This search concerns 13 crystals that contain titanium, of which one with a volume per atom within 0.30 Å³ of 11.43 Å³ is to be found. Each candidate is evaluated separately in UPET with PET-OMAD-S. The mean atomic mass of each candidate is already known and is listed below.

```
candidate	structure	mean atomic mass (u)
ZrTiMo2Si8	Pm	46
ScTi6Ta	P-6m2	64
TiRuMo2CN	Pmm2	61
Ti2CN	P-6m2	30
HfTiN2	P-6m2	64
Ti2Nb2C3N	I4/mmm	41
TiTa2Si6	C222	64
ZrTiSe4	I-4m2	76
TiW4	I4/m	157
Lu3TiN4	Pm-3m	79
Hf3Ti2SiC6	P31m	61
TiTa4Mo5	P4/mmm	125
TiMoN2	P6_3/mmc	43
```

In earlier results for crystals that contain titanium, the mean atomic mass and the volume per atom mostly rise together: a higher mean atomic mass goes with a larger volume per atom. This trend is used in selecting the next candidate.

Hf3Ti2SiC6 was calculated first and yielded 13.09 Å³. To bring the value down, the search moved to a lower mean atomic mass: ZrTiMo2Si8, with 46 u, gave 14.38 Å³. The result for ZrTiMo2Si8 moved away from the target, contrary to the rule of thumb, so the mean atomic mass is evidently not the only factor. The search continues. As the last result is too high, Ti2CN, with a lower mean atomic mass (30 u), was calculated next and gave 11.38 Å³. With this result inside the tolerance, the search among the crystals was concluded after three runs.